Which crystal, of 10 crystals that contain germanium, reaches a minimum direct gap of 3.59 eV, within 0.10 eV? Candidates are calculated singly with PW91 in GPAW 26.7.0. The structures used here are LDA relaxations. For every candidate the mean atomic mass is known in advance:

```
candidate  structure  mean atomic mass (u)
SiGeO4       P-42_1m                 27.45
GeO2        P4_12_12                 34.88
Ge2SiN4           Pm                 32.77
GeO2          P3_221                 34.88
GeSnTe2           Cm                111.63
Si4GeSn5        Imm2                 77.85
GeO2          rutile                 34.88
GeO2           Fd-3m                 34.88
Si3GeO8         C2/m                 23.74
TiGeC2        P6_3mc                 36.13
```

In earlier results for crystals that contain germanium, mean atomic mass and minimum direct gap mostly move in opposite directions. A candidate with a higher mean atomic mass is therefore expected to have a smaller minimum direct gap. Starting with Si3GeO8 gives 4.17 eV. The result exceeds the target, so a crystal with a higher mean atomic mass follows. GeO2 (P4_12_12), with 34.88 u, gives 3.59 eV. This crystal meets the target of 3.59 eV, and the search ends after two runs.